At which biaxial strain in the (10-10) plane does Si5PbC6 (P3m1) have an in-plane stress of 7.16 GPa, to within 0.70 GPa? We address this with PET-MAD-S 1.6 calculations in UPET. The set of possible settings was limited to -1.6, -0.8, +0.8 and +1.6 %.

A first calculation at +0.8 % returns 3.55 GPa.

The result so far is too low. It is known that more stretching needs more tensile stress. The next run therefore uses +1.6 %. It gives 6.72 GPa. This is close enough to the target value of 7.16 GPa. The search therefore ends.